At what strain along [100] under uniaxial stress does the minimum direct gap of Ga3InSe4 (Cm) come to 0.618 eV, within 0.009 eV? To find out, we ran PBE+D3(BJ) calculations in VASP at several settings. The settings open to us are 0, +0.75, +1.5 and +2.25 %, and no runs are possible in between.

Starting from +1.5 %, the result is 0.671 eV. That is above the target. To see which way the value moves, we also ran at +2.25 % and obtained 0.727 eV. Fitting a straight line through the two most recent results gives about +0.79 %, and the nearest setting, +0.75 %, yields 0.615 eV. The result is within the tolerance, which completes the search after three runs.